Take LiInO2 (I4_1/amd). We change its biaxial strain in the (001) plane until the density is 5.763 g/cm³, within 0.010 g/cm³. The calculations are PET-MAD-S 1.6, done in UPET. The catch is that runs exist for 0, +1.2, +2.4 and +3.6 % and for nothing in between.

We start at 0 %. The result is 5.854 g/cm³. Right now we are too high. From physics, stretching a crystal usually lowers its density. So the next run should use +1.2 %. That run gives 5.821 g/cm³.

Use the last two points for a linear estimate. That gives about +3.3 %. The available setting nearest to it is +3.6 %, with 5.732 g/cm³. From a straight line through the last two runs, the target sits at roughly +2.8 %. Running at +2.4 %, the closest option, gives 5.784 g/cm³. We have bracketed 5.763 g/cm³ between +2.4 % and +3.6 %. There is no setting between these two. Neither result is close enough. The best we have is +2.4 %, at 5.784 g/cm³. Interpolating linearly, the target would sit at about +2.9 %.

Every run described above is in the next table. The rows follow the order of the runs.

```
strain (%)  density (g/cm³)
0                     5.854
1.2                   5.821
3.6                   5.732
2.4                   5.784
```